**Identifying a crystal with a specified maximum gap near the Fermi level among phosphorus-doped crystals**

A search was undertaken among 12 phosphorus-doped crystals for a maximum gap near the Fermi level of 0.527 eV, within 0.060 eV. Candidates are treated individually, with r2SCAN in the unnamed plane-wave code. Earlier calculations provide the change in volume per atom for every candidate, as set out in the following table.

```
candidate,crystal structure,defect,change in volume (%)
Ca2AsH,P4/mmm,"P-doped, cell of 32 atoms",-0.709
Mg2AsN3,Cmc2_1,"P-doped, cell of 48 atoms",2.693
BiFeO3,R3c,"P-doped, cell of 40 atoms",1.055
YGaO3,P6_3cm,"P-doped, cell of 30 atoms",4.424
ZnCd5S6,P3m1,"P-doped, cell of 36 atoms",0.106
Ga4SnSb2Te,I-42m,"P-doped, cell of 32 atoms",-2.773
Ga2Ag2TeS3,C2,"P-doped, cell of 32 atoms",-0.053
CdCu2SnS4,I-42m,"P-doped, cell of 32 atoms",0.106
MoO3,P2_1/c,"P-doped, cell of 32 atoms",0.006
PtSn3SeS7,R3m,"P-doped, cell of 48 atoms",0.184
Zn5HgSeS5,P3m1,"P-doped, cell of 48 atoms",0.012
PbS,rock salt,"P-doped, cell of 32 atoms",-0.805
```

The choice among the candidates draws on earlier results for phosphorus-doped crystals, in which those with a larger change in volume per atom mostly also have a larger maximum gap near the Fermi level. The first candidate is P-doped ZnCd5S6, whose maximum gap near the Fermi level comes out as 1.389 eV. As the value is too high, the search moved to a smaller change in volume per atom, taking P-doped Ga4SnSb2Te (-2.773 %). The outcome was 0.469 eV. As this agrees with the target of 0.527 eV, the crystal in question is the one sought, found after two runs.